Among 16 sheets that contain selenium, we look for one with an electron affinity of 3.681 eV, within 0.070 eV. Each candidate is calculated in turn with HSEsol in VASP. A relaxation with PBE+D3(BJ) preceded these calculations and fixed the structures.

Known from earlier work, the band gap of each candidate is shown below.

```
candidate                           form  band gap (eV)
GaSe       turned 180°, Se over a hollow          2.219
In2SeS                          2 layers          2.004
HfSeS                           2 layers          1.305
Sb2Se3                          2 layers          1.187
GeSn3Se8                    single layer          1.006
InSe             turned 180°, Se over Se          1.906
ZrHfSe4                         2 layers          0.901
WSe2                            2 layers          1.774
HfSe2      turned 180°, Se over a hollow          1.156
PtSe2      parallel, Se over a deeper Se          0.629
WMoSe4                          3 layers          1.459
Sb2TeSe2                        2 layers          0.688
Ga4TeSe3                        2 layers          1.899
BiSbTeSe2                       2 layers          0.833
GeSnSe4                         2 layers          0.684
ZrSe2                           5 layers          0.775
```

Previous work on sheets that contain selenium shows that their band gaps and electron affinities mostly move in opposite directions, which guides the selection. We begin with InSe. Its electron affinity comes out as 4.360 eV. Since the value exceeds the target, GaSe follows, with a larger band gap of 2.219 eV. It yields 3.728 eV. With a value this close to the target of 3.681 eV, this crystal is the answer, found after two runs.